At which share of Ta replaced by Sn does the distance to the site's neighbours of Ta2O5 (Cmmm) reach 2.0659 Å, to within 0.0020 Å? Calculations with PET-OMat-S in UPET 0.3.1 are used to find out. A run may be requested at 0, 8.33, 12.5 and 25 %, but not at any other setting.

The search starts at 12.5 %. The result there is 2.0704 Å. That is too high, and one run does not show which way to go, so a second run is made at 0 %. It gives 2.0060 Å. The target lies between the results at 0 % and at 12.5 %, so the next run is at 8.33 %, between the two. It gives 2.0653 Å. The value lies inside the tolerance, so the search finishes with three runs. To reach 2.0659 Å exactly, interpolation between the runs suggests a setting of about 8.82 %.